The aim is to find the strain along [010] under uniaxial stress that brings the mean nearest-neighbour distance of NaLiW2O4 (C2/m) to 2.1083 Å with a tolerance of 0.0007 Å. Calculations are carried out at the PBEsol level in VASP 6.6.1. The settings considered here are limited to 0, +1.5, +3 and +4.5 %.

A first run is performed at 0 % and gives 2.1035 Å. The present value is too low. Because stretching a crystal usually moves its atoms apart, the appropriate next setting is +3 %, and this yields 2.1126 Å.

A linear estimate based on the last two runs places the target near +1.6 %. The closest setting available is +1.5 %, which yields 2.1080 Å. The result agrees with 2.1083 Å to within the tolerance, so the search ends here, after three runs in total.